The question is which thickness of a film with (010) faces gives TiVSi4 (Amm2) a work function of 4.506 eV, with a tolerance of 0.002 eV. PBE calculations in the unnamed code settle it. Only the settings 3.5, 5.2, 7 and 8.7 Å are available for calculation, and no values in between can be run.

First, 3.5 Å: the run gives 4.561 eV.
The search began at the limit of the available settings, and the result there was too high. With only one direction left open, the next run took 5.2 Å and returned 4.506 eV.
This is within the tolerance. The search is complete after two runs.